### Search among crystals of space group Pm-3m that contain sulfur for a specified longitudinal speed of sound

The aim of this search is to identify, among 11 crystals of space group Pm-3m that contain sulfur, one whose longitudinal speed of sound equals 3.79 km/s to within 0.05 km/s. Each candidate was calculated individually with the unnamed code at the r2SCAN level. For reference, the values of volume per atom obtained in earlier calculations are summarised below for all candidates.

| candidate | volume per atom (Å³) |
|---|---|
| Pb4SeS3 | 27.4 |
| SnPb3S4 | 26.2 |
| Sr4Te3S | 35.4 |
| Pb4Se3S | 28.8 |
| Sn3PbS4 | 25.1 |
| Sr4TeS3 | 30.4 |
| Yb4Se3S | 23.9 |
| Lu3PbS4 | 21.1 |
| Cd4S3O | 18.6 |
| Yb4SeS3 | 22.3 |
| Cd4SO3 | 14.9 |

For crystals of space group Pm-3m that contain sulfur, earlier calculations indicate that the longitudinal speed of sound is mostly lower where the volume per atom is larger. This relation informed the order in which candidates were examined. We began with Pb4Se3S, obtaining a longitudinal speed of sound of 3.41 km/s. The result is under the target, so we moved to Sn3PbS4, a crystal with a smaller volume per atom (25.1 Å³). Its value is 4.22 km/s. A straight line through the last two results puts the target at a volume per atom of about 27.1 Å³. Of the remaining candidates, Pb4SeS3 comes closest (27.4 Å³), and it gives 3.57 km/s. From the last two results, a linear estimate gives a volume per atom of approximately 26.6 Å³. Among the candidates not yet calculated, SnPb3S4 (26.2 Å³) is nearest, and its value is 3.81 km/s. This is the crystal sought, identified after four runs.